The task is to find, among 13 crystals that contain germanium, a crystal with a minimum direct gap of 2.042 eV within 0.060 eV. We use r2SCAN+rVV10 in the unnamed code and treat the candidates one by one.

The table below lists the volume per atom for every candidate, taken from earlier calculations.

| candidate | volume per atom (Å³) |
|---|---|
| GeSnBi4Te8 (C2/m) | 33.4 |
| HfGeO4 (I4_1/a) | 10.3 |
| Ge3SnO8 (Pmmm) | 10.0 |
| BaGeO3 (R32) | 13.9 |
| Ge2BiSbTe5 (R3m) | 31.1 |
| Ga2Ge2O5 (P-3m1) | 11.5 |
| Si5Ge (P3m1) | 20.4 |
| GeSeS (P3m1) | 21.4 |
| GeSn3O8 (C2/m) | 11.3 |
| MgTiGe2O5 (P3m1) | 14.1 |
| Ge2Sn2Se3S (Pm) | 24.8 |
| Ge4SnTe4Se (R3m) | 27.4 |
| Sc2Ge2Se5 (P-3m1) | 23.3 |

The choice of the next candidate follows a trend seen in earlier results for crystals that contain germanium: a larger volume per atom mostly comes with a smaller minimum direct gap. We begin with GeSn3O8, which gives 1.815 eV. Since the result falls short of the target, the next candidate has a smaller volume per atom. We take Ge3SnO8 (10.0 Å³) and find 2.011 eV. This crystal matches the target 2.042 eV and ends the search after two runs.